Selecting from crystals of two elements by maximum zone-centre phonon frequency without LO shift

Using VASP with r2SCAN, we calculate the maximum zone-centre phonon frequency without LO shift of 10 crystals of two elements, one at a time, until one reaches 177 cm⁻¹ within 10 cm⁻¹.

We start from the bulk modulus of the candidates, as found in earlier calculations.

| candidate | structure | bulk modulus (GPa) |
|---|---|---|
| MgSe | rock salt | 67 |
| AlNi | C2/m | 169 |
| ScN | rock salt | 213 |
| NiCu2 | fluorite | 135 |
| VIr | P4/mmm | 298 |
| LuGa3 | Cu3Au type | 82 |
| GaSb | rock salt | 64 |
| CoSi | C2/m | 237 |
| TaC | P6_3/mmc | 268 |
| RuSi | CsCl type | 285 |

For crystals of two elements, earlier results suggest that the maximum zone-centre phonon frequency without LO shift is mostly higher where the bulk modulus is higher, and the search follows this trend.

Our first calculation, for VIr, yields 244 cm⁻¹. The result is above the target. Next is RuSi, with a lower bulk modulus of 285 GPa, giving 234 cm⁻¹. To bring the value down, the search moves to a lower bulk modulus and takes CoSi (237 GPa), which gives 443 cm⁻¹. Against expectation, CoSi moved the result away from the target. The bulk modulus is clearly only part of the picture, and we continue. To bring the value down, the search moves to a lower bulk modulus and takes LuGa3 (82 GPa), which gives 186 cm⁻¹. This is the crystal we were after, which completes the search.